Adjusting the biaxial strain in the (010) plane to set the band gap of AlGaIn2O6 (Cm)

The task here is to find the biaxial strain in the (010) plane at which the band gap of AlGaIn2O6 (Cm) comes to 2.41 eV, within 0.01 eV. We answer it by calculation with r2SCAN in VASP 6.6.1. Calculations are available only at the following settings: -0.5, 0, +0.5 and +1 %.

We begin at 0 % and obtain 2.45 eV. The value is too high. Since one run alone does not show which way to go, we make a second at −0.5 %, which gives 2.49 eV. A linear estimate from the last two runs places the target near +0.50 %. We take the nearest available setting, +0.5 %, and obtain 2.40 eV. That is within the tolerance, and the search stops here.

The table below lists every run described above, in the order in which it was made.

```json
[
  {"strain (%)": 0, "band gap (eV)": 2.45},
  {"strain (%)": -0.5, "band gap (eV)": 2.49},
  {"strain (%)": 0.5, "band gap (eV)": 2.40}
]
```